**Setting the volume per atom of SiC (zinc blende) by variation of biaxial strain in the (110) plane**

The aim is to find the biaxial strain in the (110) plane that brings the volume per atom of SiC (zinc blende) to 10.924 Å³, within a tolerance of 0.030 Å³. The calculations are carried out with SevenNet-l3i5 in SevenNet 0.13.0. Only the settings 0, +1, +2 and +3 % were available for the calculations.

Starting at 0 %, the calculation yielded 10.504 Å³. Given that stretching a crystal usually gives it more volume, a value that is too low indicates on which side the next setting should lie. Accordingly, +2 % was chosen and gave 10.828 Å³.

The last two results, joined by a straight line, indicate roughly +2.6 %. At +3 %, the closest setting, the result was 10.993 Å³. The target of 10.924 Å³ is bracketed by the results for +2 % and +3 %, which are neighbours among the available settings. Both miss the tolerance, so no setting is accepted. The result for +3 % is the closest, at 10.993 Å³. By linear interpolation the target would be reached at about +2.6 %.